Step by step: choosing the biaxial strain in the (001) plane for a wanted volume per atom in CdTe (rock salt)

We searched for the biaxial strain in the (001) plane at which CdTe (rock salt) had a volume per atom of 27.0 Å³, allowing a deviation of 0.1 Å³. All runs used rSCAN in VASP 6.6.1. We could only run calculations at -4.5, -3, -1.5 and 0 %, so we limited the search to these settings.

The first run, at 0 %, gave 28.3 Å³. We were too high at this stage. Since stretching a crystal usually gives it more volume, we moved to -3 %, on the side that should correct this. That run gave 27.3 Å³.

Using a linear estimate from the last two runs, we expected the target at about -3.9 %. The run at -4.5 %, the nearest available setting, gave 26.9 Å³. This met the target of 27.0 Å³ within the tolerance, so we stopped.

The table below lists all the runs described above, in the order in which they were made.

```
strain (%),volume per atom (Å³)
0,28.3
-3,27.3
-4.5,26.9
```